# Matching a desired minimum direct gap across crystals that contain germanium

The aim is to identify one of 13 crystals that contain germanium with a minimum direct gap of 3.00 eV, accurate to 0.20 eV, and rSCAN calculations in GPAW are carried out candidate by candidate. Structural relaxation preceded the calculations and was performed with PBE.

The table below gives the mean atomic mass of each candidate, which is known beforehand.

| candidate | structure | mean atomic mass (u) |
|---|---|---|
| Si2GeO6 | C2 | 24.98 |
| Si3GeC4 | P3m1 | 25.62 |
| Si3Ge | R3m | 39.22 |
| HfGe3Sn4 | P3m1 | 108.90 |
| TiGe | zinc blende | 60.25 |
| ZrGeO4 | P-4m2 | 37.98 |
| SiGe7 | P3m1 | 67.06 |
| Si5GeN8 | Cc | 23.22 |
| GeC | R-3m | 42.32 |
| TiGeO4 | I4_1md | 30.75 |
| ZrGeSn2O8 | I-4 | 44.11 |
| SiGeC14 | Imm2 | 16.80 |
| SiGe2SnS5 | Cm | 50.26 |

Earlier results for crystals that contain germanium show that those with a higher mean atomic mass mostly have a smaller minimum direct gap, and this trend guided the choice of candidates. Beginning with TiGe, one obtains a minimum direct gap of 0.46 eV. The value lies below the target, which points to a candidate whose mean atomic mass is lower. For Si5GeN8, with 23.22 u, the result is 4.73 eV. Drawing a straight line through the two most recent results places the target at a mean atomic mass of roughly 38.22 u, which leads to ZrGeO4 (37.98 u) and a result of 1.38 eV. A straight line through the last two results puts the target at a mean atomic mass of about 30.84 u. Of the remaining candidates, TiGeO4 comes nearest with 30.75 u, and it gives 1.77 eV. As the result falls short of the target, the search turns to a crystal with a lower mean atomic mass, namely Si2GeO6 (24.98 u), and obtains 5.43 eV. The linear estimate points to a mean atomic mass of about 28.81 u, and among the crystals still available Si3GeC4, at 25.62 u, lies closest. It gives 3.01 eV. As this result meets the target within the tolerance, this crystal is the one being looked for, and the search was complete after six runs.